### Screening crystals of space group P-42_1m for minimum direct gap

Among 13 crystals of space group P-42_1m, one with a minimum direct gap of 0.603 eV within 0.100 eV is sought. Candidates are calculated one after another using PBEsol in VASP.

Earlier calculations give the formation energy of each candidate, as listed in the following table.

| candidate | formation energy (eV/atom) |
|---|---|
| MgTe3 | -0.228 |
| VInO4 | -1.923 |
| BeS3 | -0.142 |
| BeTe3 | 0.214 |
| YNbO4 | -3.192 |
| ZrGeO4 | -2.553 |
| Sr2MgSi2O7 | -3.085 |
| HfGeO4 | -2.632 |
| Sr2MgGe2O7 | -2.493 |
| Sr2MgPb2O7 | -1.829 |
| MgNb2O6 | -2.818 |
| Sr2MgSn2O7 | -2.227 |
| HfSnO4 | -2.674 |

Earlier results for crystals of space group P-42_1m show that those with a higher formation energy mostly have a smaller minimum direct gap. This trend guides the choice of candidates.

For the first candidate, ZrGeO4, the calculation gives 2.523 eV. Since the result is too high, MgTe3 is chosen next for its higher formation energy (-0.228 eV/atom). Its calculation yields 0.584 eV. The target of 0.603 eV is reached by MgTe3, with 0.584 eV, after two runs.